We want the biaxial strain in the (001) plane at which Rb2NiF6 (Fm-3m) has a density of 3.74 g/cm³, to within 0.01 g/cm³. To find it we run PET-OMat-S+D3(BJ) in UPET at several settings. The setup allows runs at 0, +1, +2 and +3 % and at nothing in between.

Starting point: +2 %, which gives 3.70 g/cm³. The value so far is too low. Since stretching a crystal usually lowers its density, the next setting to try is +1 %, which gives 3.73 g/cm³. That is close enough to 3.74 g/cm³ to count, so the search ends after two runs.